The task: find the strain along [001] under uniaxial stress at which WMo3 (P2/m) has a Fermi velocity of 7.48 ×10⁵ m/s, within 0.01 ×10⁵ m/s. We use r2SCAN in GPAW 26.7.0 for each run. The calculations can be done at -0.75, 0, +0.75 and +1.5 %. No other settings are available.

The first try is at 0 %, and it gives 7.51 ×10⁵ m/s. This is above the target. One point alone shows no direction, so we add a run at +1.5 %. It gives 7.45 ×10⁵ m/s. Using a straight line through the last two runs, we expect the target near +0.75 %. The closest setting is +0.75 %, and it gives 7.48 ×10⁵ m/s. This is close enough to the target of 7.48 ×10⁵ m/s, and we stop after three runs.